# Reaching a chosen band gap in ScGaIn2N4 (P3m1) by adjusting pressure

The question here concerns ScGaIn2N4 (P3m1): what pressure brings its band gap to 1.00 eV, give or take 0.01 eV? Calculations with PBE, carried out in FLEUR MaX-R8.1, provide the answer. Runs can be made at 0, 2.5, 5, 7.5 and 10 GPa, but not at values in between or beyond these.

The search opens with a run at 0 GPa, and the result is 0.84 eV. An extreme setting was used for the first run, and the value it produced is too low. This leaves settings on one side only, and the natural next step is 2.5 GPa. That run gives 0.90 eV. The linear estimate based on the two most recent runs is about 6.7 GPa. Since 7.5 GPa is the nearest setting available, we calculate there and find 1.00 eV. This lies within the tolerance of the target, so the search ends here.

To close this part, the table below summarizes every run in the sequence in which it was carried out.

```
pressure (GPa),band gap (eV)
0,0.84
2.5,0.90
7.5,1.00
```